Screening of crystals that contain ruthenium for a target density of states near the Fermi level

Of 17 crystals that contain ruthenium, one is sought whose density of states near the Fermi level comes to 0.50 states/eV per atom, within 0.05 states/eV per atom. Each candidate is calculated in turn with RPBE in GPAW 26.7.0. Relaxation of the crystal structures was done first, with PBE. Known values of the mean atomic mass for all candidates:

```
candidate           mean atomic mass (u)
SrRuO3 (I4/mcm)                     47.3
TaRu3N4 (P-3m1)                     67.5
NbAgRu2 (Heusler)                  100.7
TaAgRu2 (Heusler)                  122.7
NiRu (P3m1)                         79.9
Fe2PtRu (P4/mmm)                   102.0
RuBiO3 (R3c)                        71.6
Ba2TaRuO6 (P4/mmm)                  65.3
Sr2RuSnO6 (C2/m)                    49.1
PtRu2 (CdI2 type)                  132.4
AlGaCoRu (P4mm)                     64.2
Sr2TiRuO6 (P4/mmm)                  42.0
YRu3SiSn (P-6m2)                    89.8
Co2RuSi (Heusler)                   61.8
LaRu3Pb2 (P6/mmm)                  142.8
CoRu2 (CdI2 type)                   87.0
Co2RuSi6 (Immm)                     43.0
```

Earlier results for crystals that contain ruthenium show that those with a higher mean atomic mass mostly have a higher density of states near the Fermi level. This guides the choice among the candidates.

Starting with NiRu, the result is 1.52 states/eV per atom. To lower the result, a crystal with a lower mean atomic mass is taken: Sr2TiRuO6 (42.0 u). Its result is 0.38 states/eV per atom. A straight line through the two latest results gives about 46.0 u for the mean atomic mass. The nearest candidate left, SrRuO3 at 47.3 u, gives 0.43 states/eV per atom. The result is too low. A crystal with a higher mean atomic mass follows, Co2RuSi at 61.8 u, and gives 1.02 states/eV per atom. A straight line through the last two results puts the target at a mean atomic mass of about 49.0 u. Of the crystals left, Sr2RuSnO6 comes nearest (49.1 u) and gives 0.51 states/eV per atom. This crystal meets the target of 0.50 states/eV per atom within the tolerance and is the one that was looked for.